We searched 11 crystals that contain tin for a band gap of 2.35 eV (tolerance 0.20 eV), calculating one candidate after another with MGGAC in VASP 6.6.1. Before the calculations, the structures were relaxed using r2SCAN. The table lists the known mean atomic mass of every candidate.

```
candidate,structure,mean atomic mass (u)
Ca2SnO4,Pbam,37.55
PtSnO4,P2/m,62.96
SnPb3,I-42d,185.08
ZnSnSb2,P-4m2,106.90
Ba2TiSnS6,P4mm,63.36
PtSnTe4,P2/m,137.36
Si7Sn,P-4m2,39.41
TiSnBr6,Fm-3m,80.75
ZnSnAs2,P-4m2,83.48
Mg2GeSnO6,R3,33.59
Cd2SnO4,Pbam,58.22
```

For crystals that contain tin, earlier results show that a higher mean atomic mass mostly goes with a smaller band gap. The choice of candidate follows this.

1. Starting with Si7Sn, we obtain 0.90 eV.
2. That is too low, so next is a crystal with a lower mean atomic mass: Mg2GeSnO6, at 33.59 u. It gives 4.46 eV.
3. The value is too high, so the next candidate, Ca2SnO4, has a higher mean atomic mass (37.55 u). It yields 3.86 eV.

The closest result was 0.90 eV, obtained for Si7Sn. That is not close enough, as the results and the guiding rule indicate a mean atomic mass between 37.55 u and 39.41 u, and no candidate left untried lies in that range. The search therefore closes without a result.